We search 9 crystals of space group R3 for an effective hole mass of 2.41 mₑ within 0.10 mₑ. The effective hole mass of each candidate is calculated separately with PBE in GPAW. The table below gives the band gap of each candidate. All values come from earlier calculations.

| candidate | band gap (eV) |
|---|---|
| AlGa5As6 | 0.371 |
| Sc2AlBiO6 | 2.571 |
| LaAl2BiO6 | 3.229 |
| Na2NbPS6 | 0.533 |
| ScAlGaInS6 | 1.597 |
| Si5SnC6 | 2.403 |
| HfZn2GeO6 | 2.840 |
| MgHfZnSiO6 | 3.927 |
| Ba3MgZn2B3O9F3 | 3.812 |

We rely on a trend found in earlier results for crystals of space group R3. A larger band gap there mostly comes with a larger effective hole mass. This trend informs which candidate to try. Starting with ScAlGaInS6, the result is 1.27 mₑ. The result is below the target. A larger band gap is chosen next: LaAl2BiO6, with 3.229 eV, which gives 2.42 mₑ. This crystal is the one that was sought. Its value matches the target of 2.41 mₑ within the tolerance.